## Locating the pressure that yields a desired volume per atom for Li2S (antifluorite)

Using UPET 0.3.1 with PET-OMAD-S, we search for the pressure that brings the volume per atom of Li2S (antifluorite) to 13.54 Å³ within 0.20 Å³. Runs can be carried out only at 0, 5, 10, 15 and 20 GPa, with no intermediate settings.

At 0 GPa, the initial calculation yields 15.05 Å³. The value obtained so far is too high. It is known that pressure lowers the volume per atom, so the search moves to 10 GPa and obtains 12.63 Å³. The last two results, joined by a straight line, meet the target at roughly 6.2 GPa. At 5 GPa, the nearest setting, the calculation yields 13.60 Å³. The result is close enough to the target of 13.54 Å³, so no further runs are needed.

The table below summarizes every run in chronological order.

\begin{tabular}{lr}
\hline
pressure (GPa) & volume per atom (Å³) \\
\hline
0 & 15.05 \\
10 & 12.63 \\
5 & 13.60 \\
\hline
\end{tabular}